Using Quantum ESPRESSO with PBEsol, we search for the strain along [1-100] under uniaxial stress at which AlN (wurtzite) reaches a phonon-limited electron mobility at 300 K of 781 cm²/(V s), within 1 cm²/(V s). Mobilities combine HSE06 bands (VASP) with GGA electron–phonon couplings (Quantum ESPRESSO). Calculations are available only at the following settings: -1.2, 0, +1.2 and +2.4 %.

We start at 0 % and obtain 803 cm²/(V s).

The result is too high, but one run says nothing about the direction. A second run at +2.4 % gives 777 cm²/(V s).

One of the runs at 0 % and +2.4 % is above the target and the other below, so +1.2 %, between them, comes next. It gives 781 cm²/(V s).

This lies close enough to the target, and we stop here.

The table below lists all of these runs in the order in which they were made.

| strain (%) | electron mobility at 300 K (cm²/(V s)) |
|---|---|
| 0 | 803 |
| 2.4 | 777 |
| 1.2 | 781 |